This part of the data set looks for a crystal among 9 crystals of three elements whose mean nearest-neighbour distance is 2.186 Å, to within 0.030 Å. Candidates are calculated one after the other with r2SCAN+SOC in the unnamed code.

Before any calculation of the target property, the mean atomic mass of every candidate was already available, as listed below.

| candidate | structure | mean atomic mass (u) |
|---|---|---|
| Zr4SiGe7 | Cm | 75.1 |
| ZrTiC2 | P-3m1 | 40.8 |
| ZnAlC | half-Heusler | 34.8 |
| InCuTe2 | R-3m | 108.4 |
| BaMoO4 | I4_1/a | 49.5 |
| Lu3Sb2S | P-3m1 | 133.4 |
| LiAuTe | P6_3/mmc | 110.5 |
| HfTi2N3 | P2_1/m | 52.7 |
| NbMo3N4 | P-6m2 | 54.6 |

In earlier results for crystals of three elements, a larger mean nearest-neighbour distance mostly appears together with a higher mean atomic mass, and the search used this relation to decide which candidates to calculate. For BaMoO4, the first crystal tried, the result is 1.935 Å. To bring the value up, the search turns to Zr4SiGe7, which has a higher mean atomic mass of 75.1 u. Its result is 2.667 Å. According to a linear estimate based on the last two results, a mean atomic mass of about 58.3 u should meet the target. Of the remaining candidates, NbMo3N4 lies closest at 54.6 u, and the calculation returns 2.169 Å. This crystal is therefore the one the search was looking for, found after three runs.